# Which of the films that contain vanadium has the wanted density of states near the Fermi level

We look among 11 films that contain vanadium for one with a density of states near the Fermi level of 0.53 states/eV per atom, within 0.02 states/eV per atom. Each candidate is calculated separately with PBE in GPAW. Earlier calculations give the mean nearest-neighbour distance of each candidate, as listed in the table below.

| candidate | crystal structure | film | mean nearest-neighbour distance (Å) |
|---|---|---|---|
| V2SeO3(100) | – | 9 Å, Se at the surface | 1.948 |
| VWO4(010) | Cmmm | 6.9 Å | 1.940 |
| ScVSi4(110) | F222 | 8.4 Å | 2.505 |
| Hf2Ta4V3C9(001) | – | 14 Å, Hf at the surface | 2.144 |
| VS(100) | Pnma | 8.8 Å | 2.319 |
| V3W2(110) | – | 11 Å, W at the surface | 2.590 |
| V2Ga5(100) | P4/mbm | 4.5 Å | 2.560 |
| VMnP(100) | P4/nmm | 3.5 Å | 2.393 |
| TaVN(100) | P4/nmm | 4.6 Å | 2.026 |
| VPt2(001) | Immm | 16.8 Å | 2.702 |
| NbVC2(10-10) | R-3m | 4.4 Å | 2.008 |

In earlier work on films that contain vanadium, crystals with a larger mean nearest-neighbour distance mostly had a higher density of states near the Fermi level. We rely on this trend, within films that contain vanadium, to pick the next candidate.

1. The first calculation, for TaVN(100), gives 0.82 states/eV per atom.
2. That is too high, so the next candidate has a smaller mean nearest-neighbour distance: VWO4(010), with 1.940 Å. It gives 0.51 states/eV per atom.

This crystal matches the target of 0.53 states/eV per atom, and the search ends after two runs.